At which biaxial strain in the (0001) plane does the volume per atom of ZrTi2N3 (P-3m1) reach 10.50 Å³, within 0.04 Å³? We answer this with PBEsol calculations in VASP. Runs can be carried out only at -3, -1.5, 0, +1.5 and +3 %, with no intermediate settings.

At 0 %, the initial calculation yields 10.14 Å³. The value obtained so far is too low. It is known that stretching a crystal usually gives it more volume, so the search moves to +1.5 % and obtains 10.33 Å³. From a straight line through the last two runs, the target lies near +2.8 %. Running at the nearest setting, +3 %, yields 10.52 Å³. This lies within the tolerance, and the search ends after three runs.

All runs described above are listed below in the order performed.

```
strain (%)  volume per atom (Å³)
0                          10.14
1.5                        10.33
3                          10.52
```